This experiment determines, with HSE06 in VASP 6.6.1, the share of S replaced by Te at which Mo2SeS3 (single layer) has a band gap within 0.030 eV of 2.201 eV. Only the settings 0, 16.7, 66.7, 83.3 and 100 % are available for the calculations.

Starting at 16.7 %, the calculation yields 2.063 eV. The value falls short of the target, and one run does not show which way to go, so 0 % is tried next. It gives 2.180 eV. That lies within the tolerance, and no further runs are needed.